Task: find the pressure at which the mean nearest-neighbour distance of WMo3Te8 (Pm) reaches 2.7229 Å, within 0.0020 Å. Calculations with PBE+D3(BJ) in VASP. Runs are available only at 0, 2, 4 and 8 GPa.

The first calculation, at 0 GPa, gives 2.7334 Å. Because pressure usually brings the atoms closer together, a value that is too high calls for a step toward 4 GPa. Run at 4 GPa: 2.7124 Å.

From a linear fit to the last two runs, target near 2.0 GPa. Closest setting 2 GPa gives 2.7223 Å. This is within the tolerance around the target of 2.7229 Å, so the search ends here after three runs.